This search covers 15 crystals of two elements. The target is an effective electron mass of 0.196 mₑ, with a tolerance of 0.020 mₑ, and I calculate the candidates singly with r2SCAN+rVV10 in VASP. All structures were relaxed beforehand with r2SCAN+D3(BJ), and I kept them fixed for the calculations reported here.

Here are the known values of the minimum direct gap for the candidates, taken from earlier calculations.

| candidate | structure | minimum direct gap (eV) |
|---|---|---|
| PbF4 | I4/mmm | 2.71 |
| SnF4 | C2/c | 3.54 |
| As2S3 | Pnma | 1.38 |
| HgCl2 | Cmc2_1 | 3.29 |
| CF4 | C2/c | 10.41 |
| SnO | Pmn2_1 | 2.33 |
| WS2 | P6_3/mmc | 1.90 |
| HgBr2 | Cmc2_1 | 2.65 |
| BiCl | C2/m | 0.80 |
| SiSe2 | Ibam | 2.26 |
| SiF4 | C2/c | 8.84 |
| SiBr4 | P2_1/c | 4.71 |
| As2Se3 | Pnma | 0.95 |
| GeF4 | C2/c | 6.46 |
| HgI2 | Cmc2_1 | 2.39 |

Among crystals of two elements, earlier results show that a larger minimum direct gap mostly goes with a larger effective electron mass. I let this guide which candidate to try. The first candidate is HgI2, with an effective electron mass of 0.770 mₑ. The value is above the target. I therefore chose As2Se3, with its smaller minimum direct gap of 0.95 eV, and got 0.293 mₑ. Since the result is too high, I moved to BiCl, whose minimum direct gap is smaller at 0.80 eV. The result is 0.205 mₑ. With this result, I have found the crystal I was looking for, after three runs.